**Adjusting the number of layers to set the minimum direct gap of GaSe (P6_3/mmc)**

We sought the number of layers at which GaSe (P6_3/mmc) had a minimum direct gap of 1.353 eV, within 0.050 eV, and answered the question with PBE+D4 in VASP. Relaxation of the crystal structures had been carried out earlier, with PBE+D3(BJ). Calculations could be performed at 1, 2, 3 and 4 layers, and at these settings alone.

The value obtained in the first run, at 2 layers, was 1.585 eV. The value was too high. Since one run alone did not indicate the direction, a second one followed at 1 layer, giving 2.165 eV. The last step had gone the wrong way, so the next run was made on the other side, at 3 layers. It gave 1.345 eV. This result met the target of 1.353 eV within the tolerance, which ended the search after three runs.